### Matching the volume per atom of Cd6TeSe5 (Cm) to a target through the biaxial strain in the (010) plane

We searched for the biaxial strain in the (010) plane that brings the volume per atom of Cd6TeSe5 (Cm) to 28.66 Å³ within 0.04 Å³, using Stillinger-Weber in LAMMPS 22 Jul 2025. The possible settings are 0, +0.75, +1.5 and +2.25 %, and no others.

The first run, at +1.5 %, gives 29.22 Å³. Because stretching a crystal usually gives it more volume, a result that is too high points to +0.75 %. That run gives 28.94 Å³. A linear estimate from the last two runs puts the target at about 0.00 %, so we run the closest setting, 0 %, and get 28.66 Å³. That is within tolerance, so no further run is needed. The search took three runs.